Calculations with PBEsol, performed in GPAW, are used to determine the biaxial strain in the (0001) plane at which the volume per atom of Zn5CdS6 (P3m1) equals 20.5 Å³ to within 0.1 Å³. Within this study, a crystal can be evaluated at -1.5, 0, +1.5 and +3 % only.

At -1.5 %, the initial calculation yields 19.7 Å³. The result up to this point is too low. Given that stretching a crystal usually gives it more volume, the setting +1.5 % is examined next. It gives 20.5 Å³. The result lies within the tolerance, so the search is concluded.